Sought: a crystal among 12 crystals of space group Cm with a band gap of 2.103 eV, to within 0.070 eV. Calculations use PBE in VASP, one candidate after another. Geometries come from a prior relaxation with PBEsol.

Already available for each candidate is its mean atomic mass, as follows.

```
candidate,mean atomic mass (u)
In4SbAs2N,93.1
VW2CN2,76.4
NbVO5,32.0
TiSiN2O,24.0
NiCu2Ir,94.5
Ag2P2Te3S3,75.7
Si2Ge3Sn,65.5
TaW2Si3Ge3,94.5
AlGa2In3As3P3,69.0
YSc2AlN4,32.7
Ge3Sn3Te3Se2S,95.6
HfSiC2,57.6
```

The choice rests on earlier results for crystals of space group Cm, in which a higher mean atomic mass mostly comes with a smaller band gap.

1. Ge3Sn3Te3Se2S comes first. Its band gap is 0.214 eV.
2. Too low, so the search moves to a lower mean atomic mass. TiSiN2O, at 24.0 u, gives 2.104 eV.

This crystal is the one that was looked for, so the search ends here.